## Formation energy of ZnCl2 (Pna2_1) versus share of Zn replaced by Mg: search for a target value

The aim is to find the share of Zn replaced by Mg at which the formation energy of ZnCl2 (Pna2_1) reaches -1.555 eV/atom, within 0.030 eV/atom. Calculations with r2SCAN in GPAW are used. Results can be obtained for 0, 25, 50, 75 and 100 %, but not for intermediate or other settings.

The first run, at 50 %, gives -1.721 eV/atom. The result falls short of the target, but one run cannot show the direction. A second run, at 100 %, yields -2.063 eV/atom. Fitting a straight line to the last two runs puts the target near 26 %. At 25 %, the nearest available setting, the result is -1.550 eV/atom. The result is within tolerance, which ends the search after three runs.

All runs described above, in the order performed:

| share replaced (%) | formation energy (eV/atom) |
|---|---|
| 50 | -1.721 |
| 100 | -2.063 |
| 25 | -1.550 |